This section describes a search for the biaxial strain in the (0001) plane at which the calculated density of states near the Fermi level of LaRu3Si2 (P6/mmm) equals 0.65 states/eV per atom within 0.02 states/eV per atom. All runs used r2SCAN as implemented in Quantum ESPRESSO. Prior to these calculations, the geometries were optimised with PBEsol. Runs are available at 0, +1.5, +3 and +4.5 % and at no other settings.

The initial setting of 0 % results in 0.82 states/eV per atom. Since the first run was made at an extreme setting and the value obtained was too high, the remaining settings all lie on one side. Of these, +3 % is the next, and it gives 0.64 states/eV per atom. As this falls within the tolerance, the search stops, having taken two runs in total.